### Finding the biaxial strain in the (0001) plane at which ZrMoTe4 (P-6m2) has a desired mean nearest-neighbour distance

Using Quantum ESPRESSO 7.5 with rev-vdW-DF2, we searched for the biaxial strain in the (0001) plane that brought the mean nearest-neighbour distance of ZrMoTe4 (P-6m2) to 2.837 Å, within a tolerance of 0.002 Å. Only the settings 0, +1.5, +3 and +4.5 % were available for the calculations.

At 0 %, the initial run resulted in 2.828 Å. It is known that stretching a crystal usually moves its atoms apart. As the current value was too low, +1.5 % was tried next and yielded 2.838 Å. With this value within the tolerance, the search ended. Interpolation between the runs indicated that exactly 2.837 Å would be reached at about +1.35 %.